Calculations with MACE-MPA-0, performed in MACE, are used to determine the share of Pt replaced by Pd at which PtS (P4_2/mmc) attains a Debye temperature of 243.9 K, within 2.0 K. Results may be obtained at 0, 25, 75 and 100 %, but not at intermediate or other settings.

The search begins at 75 %, where the result is 235.4 K. This value is too low, and a single run does not show which way to go. A second run is therefore made at 0 %, giving 208.6 K. Drawing a straight line through the two latest results gives about 99 % for the target. The run is made at 100 %, the nearest available setting, and yields 243.1 K. This satisfies the tolerance. In total the search comprised three runs.